The task is to find which of 11 films that contain lithium has a band gap of 2.684 eV, within 0.100 eV. The band gap is calculated for one candidate at a time with r2SCAN in the unnamed code.

The table below lists the mean nearest-neighbour distance of the candidates, taken from previous calculations.

```
candidate,crystal structure,film,mean nearest-neighbour distance (Å)
Li2Mg(100),Cmcm,9.8 Å,2.8625
LiLaTiO4(100),P4/nmm,9.4 Å,2.0165
Li2Mg4CoAu(11-20),R-3m,11.3 Å,2.6747
LiCl(110),rock salt,14.3 Å,2.4523
LiAg3(10-10),P6_3/mmc,9.8 Å,2.7818
LiGaAu(110),half-Heusler,6.4 Å,2.5246
LiAgF4(001),P2_1/c,8.1 Å,1.8460
Li2GaAu(110),F-43m,10.9 Å,2.6035
LiCuBrCl(11-20),P3m1,7.8 Å,2.3155
LiSbO3(11-20),R-3,10.4 Å,1.9569
Li4CuAuSb2(11-20),R3m,11.3 Å,2.6394
```

Previous results for films that contain lithium point to an opposing tendency, namely that a larger mean nearest-neighbour distance mostly accompanies a smaller band gap. This informs the choice.

First, LiSbO3(11-20) was calculated, giving 2.845 eV. The result exceeds the target. The next candidate is therefore LiCuBrCl(11-20), whose mean nearest-neighbour distance is larger at 2.3155 Å. Its result was 2.779 eV. The result matches the target of 2.684 eV, so this is the crystal that was looked for. The search took two runs.